Target: mean nearest-neighbour distance of CoPtSiGe (P2_1) equal to 2.3941 Å (tolerance 0.0007 Å). Varied: strain along [100] under uniaxial stress. Method: PBE, VASP. The data set contains runs at -2.4, -1.2, 0, +1.2 and +2.4 % and at no other settings.

A first calculation at +1.2 % gives 2.3894 Å. Too low. To find the direction, the next run is made at -1.2 %, giving 2.3983 Å.

A straight line through the last two runs reaches the target at about -0.1 %. The nearest available setting is 0 %, which gives 2.3942 Å. This is within the tolerance, and the search ends.